Screening crystals that contain indium by maximum zone-centre phonon frequency without LO shift

Calculations with PW91, run in GPAW, are used here to find which of 10 crystals that contain indium has a maximum zone-centre phonon frequency without LO shift of 433 cm⁻¹, within a tolerance of 10 cm⁻¹, testing one candidate at a time.

The table below gives the volume per atom for each candidate, taken from earlier calculations.

\begin{tabular}{lr}
\hline
candidate & volume per atom (Å³) \\
\hline
GaInSb2 (P3m1) & 32.86 \\
GaInAs2 (P-4m2) & 26.54 \\
Al2GaInP4 (P3m1) & 22.23 \\
GaInP2 (P-4m2) & 23.63 \\
GaInAsP (Pmm2) & 25.03 \\
InC (P6\_3/mmc) & 16.51 \\
GaInAsP (P3m1) & 25.11 \\
GaInSb2 (P-4m2) & 32.82 \\
InN (wurtzite) & 15.94 \\
InAlN2 (P4/mmm) & 10.98 \\
\hline
\end{tabular}

In earlier results for crystals that contain indium, the volume per atom and the maximum zone-centre phonon frequency without LO shift have mostly moved in opposite directions, so that a larger volume per atom meant a lower maximum zone-centre phonon frequency without LO shift. The search follows this trend. For GaInAs2, tried first, the maximum zone-centre phonon frequency without LO shift is 231 cm⁻¹. Too low, so we move to a smaller volume per atom. The choice is InC, whose volume per atom is 16.51 Å³, and its result is 468 cm⁻¹. Too high, so we move to a larger volume per atom. The choice is Al2GaInP4, whose volume per atom is 22.23 Å³, and its result is 432 cm⁻¹. The target of 433 cm⁻¹ has now been reached closely enough, and this crystal ends the search after three runs.